In this example we want to find the biaxial strain in the (0001) plane at which the density of AgPtRu2 (P3m1) comes to 14.144 g/cm³, within 0.050 g/cm³. We answer this with calculations using PBEsol in VASP 6.6.1. Only -3, -1.5, 0, +1.5 and +3 % are available as settings for the runs, and any answer must be chosen from among them.

To get started, we calculate at 0 % and obtain 14.448 g/cm³. With a value that is too high, we can use what physics tells us to pick the next setting. In this case stretching a crystal usually lowers its density, which points toward +3 %, and that setting gives 13.922 g/cm³. Using a straight line through the last two points, we estimate that the target lies at about +1.7 %. The run at +1.5 %, the nearest available setting, yields 14.177 g/cm³. This is close enough to 14.144 g/cm³ to count as a match, so no further runs are needed. In total we made three runs.

Before moving on, let us collect the runs we have just described in one table, keeping the order in which they were done.

| strain (%) | density (g/cm³) |
|---|---|
| 0 | 14.448 |
| 3 | 13.922 |
| 1.5 | 14.177 |